Which of 9 films with (110) faces has an electron affinity of 4.3 eV, to within 0.1 eV? The electron affinity is calculated with PBE in GPAW, one candidate at a time. The structures had been relaxed beforehand with PBEsol. Each candidate has a known band gap from earlier calculations. They are as follows.

| candidate | crystal structure | film | band gap (eV) |
|---|---|---|---|
| AgCl(110) | rock salt | 3.8 Å | 1.8 |
| NaCl(110) | rock salt | 21.8 Å | 4.4 |
| HfTiO4(110) | Pmc2_1 | 3.6 Å | 3.7 |
| Mg2BeSi3N6(110) | – | 10 Å, Be at the surface | 2.8 |
| In2Se3(110) | Imm2 | 11.6 Å | 1.3 |
| NaAgCl2(110) | P4/mmm | 11.0 Å | 1.5 |
| ZrTiO4(110) | Pmc2_1 | 7.1 Å | 3.4 |
| PtI2(110) | P2_1/c | 10.3 Å | 0.6 |
| SiSn(110) | zinc blende | 6.4 Å, H-capped | 1.5 |

Earlier results suggest a rule for films with (110) faces. Those with a larger band gap mostly show a smaller electron affinity, and the next candidate is picked accordingly.

The first candidate is SiSn(110), with an electron affinity of 3.2 eV. That is too low, so next comes a crystal with a smaller band gap: PtI2(110), at 0.6 eV. It gives 4.7 eV. That is too high, so next comes a crystal with a larger band gap: In2Se3(110), at 1.3 eV. It gives 4.4 eV. Having found the crystal that meets the target, the search stops after three runs.